This section shows how the pressure needed for a density of 8.12 g/cm³ in AlRu (CsCl type) can be found by calculation. We accept a deviation of 0.01 g/cm³ and use PBE in VASP. It should be kept in mind that runs are possible at 0, 2.5, 5 and 7.5 GPa and at no other settings.

A first calculation is made at 0 GPa. The result is 7.85 g/cm³. Our result is too low, and we use what is known to decide the next step. As pressure raises the density, the appropriate setting is 5 GPa. With it we obtain 8.03 g/cm³. The last two runs define a straight line, which crosses the target at approximately 7.5 GPa. At the nearest available setting, 7.5 GPa, we obtain 8.12 g/cm³. This lies within the tolerance, and we stop the search at this point.